Search over the pressure for a target mean nearest-neighbour distance of InAlN2 (P3m1)

The question addressed here was at which pressure the mean nearest-neighbour distance of InAlN2 (P3m1) would equal 1.94 Å to within 0.01 Å. It was answered with PBE+D3(BJ) calculations in GPAW 26.7.0. The grid of settings comprised 0, 5, 10, 15 and 20 GPa only.

The first run, at 0 GPa, gave 1.96 Å. The value obtained so far was too high. Since pressure usually brings the atoms closer together, the next run used 10 GPa, which gave 1.92 Å.

According to a linear estimate based on the last two runs, the target lay at about 5.0 GPa. The next run was therefore made at 5 GPa, giving 1.94 Å. This lay close enough to the target of 1.94 Å, and the search stopped after three runs.